Screening crystals of three elements for a target density

The question was which of 9 crystals of three elements had a density of 2.749 g/cm³, within 0.100 g/cm³. The density was calculated for one candidate at a time with GFN1-xTB in tblite.

The table below gives the mean atomic mass of every candidate, which was known beforehand.

```
candidate,structure,mean atomic mass (u)
Ga3As2P,Cm,65.00
AlB5P6,Cm,22.24
NaCdC12,P6/mmm,19.97
SiGeSn2,R3m,84.53
B4SbN3,P-43m,25.88
Si4Ge5Pb,I-4m2,68.27
Ga3In2P5,C2,59.37
In3As2P,I-4m2,87.55
WMoSe4,Pmmn,99.28
```

For crystals of three elements, a higher mean atomic mass had mostly coincided with a higher density in earlier results, so candidates were selected with this in mind.

The first candidate was WMoSe4, whose density came out as 8.528 g/cm³. Since the result was too high, the next candidate was chosen with a lower mean atomic mass. This was NaCdC12 (19.97 u), which gave 2.652 g/cm³. This crystal met the target within the tolerance, which concluded the search after two runs.